This search goes through 9 films that contain oxygen to find one with an electron affinity of 1.1 eV, within 0.1 eV. The electron affinity is calculated for one candidate at a time, using r2SCAN+D3(BJ) in the unnamed code.

For each candidate, the band gap is already known from earlier calculations:

```
candidate       crystal structure    film  band gap (eV)
Ag2CO3(001)                P2_1/m   4.9 Å           1.77
SrO2(100)                    Cmcm  12.9 Å           2.97
Sr2HfSnO6(100)               I4/m   5.6 Å           3.56
Li2VO2F(110)                 C2/m   7.9 Å           0.65
BaBiClO2(100)                Cmcm   8.7 Å           2.13
KClO3(11-20)                  R3m  11.4 Å           5.73
ZnO(110)                 P4_2/mnm  17.6 Å           1.34
ScTaO4(010)                  P2/c   5.7 Å           4.60
MgZnO2(010)                  C2/m   6.0 Å           1.54
```

Earlier results for films that contain oxygen show that those with a larger band gap mostly have a smaller electron affinity. We use that to pick the next candidate. We start with BaBiClO2(100), which gives 2.7 eV. The result is above the target, so we move to a larger band gap and try ScTaO4(010), at 4.60 eV. It gives 3.0 eV. The result for ScTaO4(010) moved away from the target, against the rule of thumb, so the band gap is not all that counts here. We carry on with the search. To bring the value down, we choose a crystal with a larger band gap, namely KClO3(11-20) (5.73 eV). The result is 1.0 eV. This crystal meets the target of 1.1 eV within the tolerance, and the search ends.